**Search over pressure for a set lattice parameter a of Ga3In2As4P (R3m)**

Question: at which pressure does the lattice parameter a of Ga3In2As4P (R3m) reach 4.0432 Å, within 0.0060 Å? Calculations with PET-MAD-S 1.6+D3(BJ) in UPET are used to find out. Calculations are limited to 0, 2, 4 and 6 GPa.

First run at 4 GPa: 4.0043 Å. Pressure usually shortens the lattice parameters. With the value too low, that points to 2 GPa as the next setting. Result: 4.0410 Å. This meets the target of 4.0432 Å. Search ends.